# On the Fermi velocity of crystals that contain manganese and the choice of a crystal with a set value

Which of 10 crystals that contain manganese comes to a Fermi velocity of 8.162 ×10⁵ m/s, within 0.100 ×10⁵ m/s, was determined through successive PW91 calculations in SIESTA 5.4.2, one candidate per run. The crystal structures used in these calculations had previously been relaxed with PBE. Each candidate's mean atomic mass, which is known in advance, appears in the following table.

```
candidate  structure  mean atomic mass (u)
MnFeNiPd        Pmmm                    69
MnInNi2      Heusler                    72
MnGaNiSn       F-43m                    76
MnAlNiSn       F-43m                    65
TiMnCo2      Heusler                    55
TaMn            Cmmm                   118
MnAlAu2      Heusler                   119
MnCoNi2         Pmmm                    58
MnCo2Sb      Heusler                    74
MnNi2Sb      Heusler                    74
```

Among crystals that contain manganese, a higher mean atomic mass has in earlier results mostly gone with a higher Fermi velocity, which served as a guide in choosing the next candidate.

1. The initial candidate, MnGaNiSn, has a calculated Fermi velocity of 4.726 ×10⁵ m/s.
2. Too low a value calls for a higher mean atomic mass, so MnAlAu2, with 119 u, follows and gives 8.172 ×10⁵ m/s.

Its result meets the target of 8.162 ×10⁵ m/s within the tolerance, which identifies it as the crystal sought.